The question is which of 14 crystals that contain thallium has a bulk modulus of 39 GPa, to within 3 GPa. The bulk modulus is calculated for one candidate at a time with PET-OMat-S in UPET. Values of formation energy already calculated for the candidates:

<table>
<tr><th>candidate</th><th>formation energy (eV/atom)</th></tr>
<tr><td>ZnTlAsSe (R3m)</td><td>-0.2265</td></tr>
<tr><td>LaMgTl (P-62m)</td><td>-0.3813</td></tr>
<tr><td>TlGeI3 (P2_1/m)</td><td>-0.5691</td></tr>
<tr><td>Tl2GeTe (I-42d)</td><td>0.0498</td></tr>
<tr><td>Mn2GaTlCo4 (R-3m)</td><td>0.0537</td></tr>
<tr><td>TlAgTeS (P1)</td><td>-0.1302</td></tr>
<tr><td>AlInTlAs3 (Cm)</td><td>-0.1855</td></tr>
<tr><td>Hf4Tl3 (P6/mmm)</td><td>0.1974</td></tr>
<tr><td>TlMo6Te8 (R-3)</td><td>-0.2441</td></tr>
<tr><td>Tl2CuAgSn4P8 (C2)</td><td>0.0143</td></tr>
<tr><td>AlTlAsP (R3m)</td><td>-0.1275</td></tr>
<tr><td>Al2GaTlBAs5 (R3m)</td><td>-0.0556</td></tr>
<tr><td>TlFe3Se3 (P6_3/m)</td><td>-0.2999</td></tr>
<tr><td>TlSe (I4/mcm)</td><td>-0.2858</td></tr>
</table>

As a guide: in earlier results for crystals that contain thallium, a higher formation energy usually came with a higher bulk modulus. The calculation for AlTlAsP, the first candidate, gives 56 GPa. That is too high, so a crystal with a lower formation energy is next: ZnTlAsSe, whose formation energy is -0.2265 eV/atom. It gives 44 GPa. The last two results, joined by a straight line, point to a formation energy of about -0.2677 eV/atom. Running TlSe (-0.2858 eV/atom), the nearest remaining, gives 20 GPa. A straight line through the last two results puts the target at a formation energy of about -0.2389 eV/atom. Of those left, TlMo6Te8 (-0.2441 eV/atom) is nearest, and it gives 39 GPa. This crystal is the one sought, and the search ends.